We want to find the biaxial strain in the (001) plane at which the mean nearest-neighbour distance of MnAl2FeSn2 (P-4m2) comes to 2.5723 Å, to within 0.0010 Å, and use PBEsol calculations in VASP for this purpose. It is worth keeping in mind that the runs are limited to a fixed set of settings, namely -3.6, -2.4, -1.2 and 0 %.

Our first run is at -1.2 %. It gives 2.5658 Å. As stretching a crystal usually moves its atoms apart, and the present value is too low, the search moves towards 0 %. With this setting we obtain 2.5729 Å. With this value inside the tolerance, the search is complete after two runs.